### The maximum lasting d-shell moment of crystals that contain manganese and the choice of a crystal

A maximum lasting d-shell moment of 1.210 μB, within 0.100 μB, is sought among 15 crystals that contain manganese, calculating the candidates one by one with PBEsol+DMFT in w2dynamics 1.1.5 on the bands of Quantum ESPRESSO 7.5. Structural relaxation had been carried out separately, with PBEsol. The calculations assume a paramagnet at 600 K. Earlier calculations give the maximum instantaneous d-shell moment of each candidate, as listed in the table below.

| candidate | max. instantaneous moment of a d shell (μB) |
|---|---|
| MnAlCo2 (Heusler) | 3.4 |
| MnFeB (P4/mbm) | 2.0 |
| MnAlNiRh (Pmmm) | 3.8 |
| Mn8N (Fm-3m) | 2.5 |
| MnB (Cmcm) | 2.1 |
| MnFe6Ge (P4/mmm) | 2.9 |
| MnCoSn2 (Imm2) | 3.0 |
| MnCo (P4/mmm) | 2.3 |
| Mn3Ni2Pt (Pmma) | 3.9 |
| MnAu5 (Cmmm) | 4.0 |
| MnFeCo2Ni (Fmm2) | 2.6 |
| MnPt7 (Cmmm) | 4.0 |
| TiMnRhGe (F-43m) | 1.8 |
| MnFe (CsCl type) | 2.7 |
| MnGe2 (I4/mcm) | 2.2 |

Earlier results for crystals that contain manganese show that those with a larger maximum instantaneous d-shell moment mostly have a larger maximum lasting d-shell moment. The choice of candidate follows this rule.

The calculation for MnCo, taken first, yields 1.011 μB. The result is too low, which points to a larger maximum instantaneous d-shell moment. The next candidate is therefore MnFeCo2Ni, with a maximum instantaneous d-shell moment of 2.6 μB, and it gives 1.730 μB. The last two results, joined by a straight line, point to a maximum instantaneous d-shell moment of about 2.4 μB. Of the remaining crystals, Mn8N, with 2.5 μB, is closest and gives 1.208 μB. The result meets the target of 1.210 μB within the tolerance, so this is the crystal sought.